# Comparing crystals of space group Pmmn that contain germanium against a target mean nearest-neighbour distance

Calculations with r2SCAN, run in VASP 6.6.1, are made one candidate at a time to find which of 9 crystals of space group Pmmn that contain germanium reaches a mean nearest-neighbour distance of 2.9440 Å, within 0.0400 Å.

For every candidate, the mean atomic mass is known in advance and given below.

| candidate | mean atomic mass (u) |
|---|---|
| Cs3AuGe4 | 110.78 |
| SiGeSn2O8 | 38.84 |
| SiGe2SnO8 | 35.00 |
| Cs3AgGe4 | 99.64 |
| TiSiGe2O8 | 29.10 |
| Ni4SiGe | 55.91 |
| TiVSiGe | 49.88 |
| Pd4SiGe | 87.73 |
| HfGeO4 | 52.52 |

For crystals of space group Pmmn that contain germanium, earlier results suggest that the mean atomic mass and the mean nearest-neighbour distance tend to rise together. Candidates with a higher mean atomic mass are therefore expected to have a larger mean nearest-neighbour distance. The first candidate is TiSiGe2O8, and its mean nearest-neighbour distance comes out as 1.8327 Å. Since the value is too low, we turn to Cs3AgGe4, with a higher mean atomic mass of 99.64 u. The result is 2.9621 Å. With this result, the search has found its crystal after two runs.